Setting the strain along [001] under uniaxial stress so that GaCuSe2 (I-42d) has the required volume per atom

Find the strain along [001] under uniaxial stress that brings the volume per atom of GaCuSe2 (I-42d) to 20.809 Å³ within 0.004 Å³. Calculations use PET-OMAD-S+D3(BJ) in UPET 0.3.1. The available settings are -1, -0.5, 0, +0.5 and +1 %. Runs cannot be performed anywhere else.

Run 1 at 0 %: 20.776 Å³. The value so far is too low. Since stretching a crystal usually gives it more volume, the next setting to try is +1 %, which gives 20.817 Å³. The results at 0 % and +1 % bracket the target. At +0.5 %, between them, we obtain 20.796 Å³. Between the neighbouring settings +0.5 % and +1 % the result passes 20.809 Å³, but neither comes within the tolerance. The best available is +1 %, giving 20.817 Å³. Drawing a straight line between the two results, the target would be reached at about +0.81 %.